Here we search for the biaxial strain in the (111) plane that brings the minimum optical phonon frequency of HgSe (zinc blende) to 98.7 cm⁻¹, to within 0.9 cm⁻¹. Each trial is a calculation with MACE-MPA-0 in MACE 0.3.16. Only -2.4, -1.2, +1.2 and +2.4 % are available as settings for the runs, and any answer must be chosen from among them.

To get started, we calculate at +2.4 % and obtain 92.8 cm⁻¹. Since the first run sat at the edge of the available settings and its value was too low, all remaining candidates lie on one side. Of these, +1.2 % comes next, and it gives 99.0 cm⁻¹. That result is close enough to the target, 98.7 cm⁻¹, and the search ends after two runs. By interpolating between our results, we find that exactly 98.7 cm⁻¹ corresponds to about +1.26 %.